For Na4SeS (P4/mmm), I searched for the biaxial strain in the (001) plane that sets its band gap to 3.965 eV, within 0.009 eV, using G0W0@PBE in VASP. Before these calculations, I had relaxed the crystal structures with PBEsol. The settings available to me were limited to -2, -1, 0, +1 and +2 %.

The first calculation, at +1 %, comes out at 3.857 eV. Since the value is too low and one run cannot show the direction, I added a run at +2 %. It gives 3.787 eV. A straight line through the last two runs reaches the target at about -0.5 %. The nearest setting available is -1 %, and it gives 3.944 eV. That step went the right way but not far enough, so I went further, to -2 %. It gives 3.971 eV. This is within the tolerance, so the search is over.